### Ga3SbAs2 (Imm2): finding the share of Ga replaced by Al that gives the wanted volume per atom

We want the volume per atom of Ga3SbAs2 (Imm2) to be 25.083 Å³, give or take 0.005 Å³. The setting we change is the share of Ga replaced by Al. Each run is an AM05 calculation in SIESTA 5.4.2. Pick from 0, 33.3, 50, 83.3 and 100 %. Those are the only settings we can run.

First run: at 50 %, we get 25.094 Å³. We are above the target, but one run gives no direction. The second run, at 0 %, gives 25.038 Å³. A straight line through the last two points meets the target at roughly 40 %. So we try 33.3 % next. The result is 25.081 Å³. The search ends here, after three runs, since this result meets the target within the tolerance.